**Finding a target density among crystals that contain silicon**

Among 13 crystals that contain silicon, we want one whose density is 4.57 g/cm³, within 0.20 g/cm³. The density is calculated for each candidate in turn, with PET-OMat-S in UPET 0.3.1. Here is the known mean atomic mass for every candidate.

| candidate | structure | mean atomic mass (u) |
|---|---|---|
| ZrSi2Ge2C | P3m1 | 51 |
| Li4SiGeO6 | Cm | 19 |
| ScSi4Sn3 | Pm-3m | 64 |
| TaCo4Ni3Si4 | Pm | 59 |
| LaMnSi2 | Cmcm | 63 |
| La2AlInSiGe | Imm2 | 87 |
| Si3Ge3Sn4 | Imm2 | 78 |
| Hf2TaSi2Ge4 | C222 | 98 |
| Mg3Si | P6_3/m | 25 |
| CePd2Si2 | I4/mmm | 82 |
| Si2Ge5Sn | Cm | 67 |
| Zr3TaSi8 | C222 | 57 |
| Si2Ge3Sn3 | Fmm2 | 79 |

Within crystals that contain silicon, the density is mostly higher when the mean atomic mass is higher, based on earlier results. We lean on that here. We start with Si2Ge3Sn3. Its density is 4.78 g/cm³. Too high. Next is Si3Ge3Sn4, whose mean atomic mass is lower at 78 u, and it gives 4.71 g/cm³. So this is the one, and the search ends here.